### Determination of the biaxial strain in the (001) plane that yields a prescribed band gap in ScAlGaN3 (I4mm)

The aim is a band gap of 0.79 eV for ScAlGaN3 (I4mm), with a tolerance of 0.01 eV. The required biaxial strain in the (001) plane is located by a series of PBE calculations in FLEUR MaX-R8.1. The crystal structures had previously been relaxed with PBEsol. The settings considered here are restricted to -3, -2, -1 and 0 %.

A first calculation at 0 % gives 0.81 eV. Since the result at the outermost setting already exceeded the target, only settings on one side were left. The calculation was then repeated with −1 %, which gave 0.79 eV. This lies within the tolerance, and the search was concluded after two runs.